The task is to find the pressure at which Ag (hcp) has a maximum zone-centre phonon frequency without LO shift of 191 cm⁻¹, within 1 cm⁻¹, using EAM in LAMMPS 22 Jul 2025. Calculations are available only at 0, 1.5, 3 and 4.5 GPa.

The first result, at 0 GPa, is 172 cm⁻¹. Too low at the end of the range: the first run leaves only one side to search. Running 3 GPa next gives 185 cm⁻¹.

The last two runs, joined by a straight line, point to about 4.4 GPa. At 4.5 GPa, the nearest available setting, the value is 191 cm⁻¹. That lies close enough to the target of 191 cm⁻¹, and the search stops here.

For reference, the runs are listed below in the order they were made.

```
pressure (GPa)	max. phonon at Γ, no LO shift (cm⁻¹)
0	172
3	185
4.5	191
```